## Finding the strain along [100] under uniaxial stress that gives Al3As2P (Imm2) a chosen minimum direct gap

For Al3As2P (Imm2), we look for the strain along [100] under uniaxial stress that gives a minimum direct gap of 1.666 eV, to within 0.005 eV. Each run is a PBE calculation in VASP. We can carry out runs at -1, 0, +1 and +2 % and at no other settings.

The search opens with a run at 0 %, which gives 1.613 eV.

This is too low, and a single run does not tell us which way to go. A second run at -1 % gives 1.557 eV.

The last two points, joined by a straight line, reach the target at about +0.9 %. At +1 %, the nearest setting, the result is 1.652 eV.

The result has moved towards the target without reaching it, so we go further, to +2 %, and find 1.675 eV.

Linear interpolation between +1 % and +2 % suggests the target of 1.666 eV would be reached at about +1.6 %, but that is not one of the available settings. Neither +1 % nor +2 % lands within the tolerance. The closer one is +2 %, which gives 1.675 eV.